**Finding the biaxial strain in the (001) plane that gives ZnO (zinc blende) a chosen in-plane stress**

Here the task is to find the biaxial strain in the (001) plane that brings the in-plane stress of ZnO (zinc blende) to 1.8 GPa, with a tolerance of 0.2 GPa. The runs are done with PBEsol in Quantum ESPRESSO 7.5. For this question I work with the settings -2, -1, +1 and +2 % only, because those are the ones at which a run can be done.

At +1 % I obtain 1.0 GPa.

I have a value that is too low. Because more stretching needs more tensile stress, the next setting to try is +2 %, and it yields 1.8 GPa. This is near enough to 1.8 GPa, and the search is finished.